## Finding the biaxial strain in the (0001) plane at which TaSi2C3 (P3m1) reaches a given mean nearest-neighbour distance

The mean nearest-neighbour distance of TaSi2C3 (P3m1) depends on the biaxial strain in the (0001) plane. We seek the setting that gives 1.930 Å, within 0.001 Å, using calculations with PET-OMat-S in UPET 0.3.1. Calculations are available only at the following settings: -1, -0.5, 0, +0.5 and +1 %.

We begin at 0 %, which yields 1.939 Å.

Because stretching a crystal usually moves its atoms apart, a result that is too high tells us on which side of the current setting to look. The next run uses −1 % and yields 1.931 Å. The result therefore meets the target within the tolerance. In total, two runs were needed.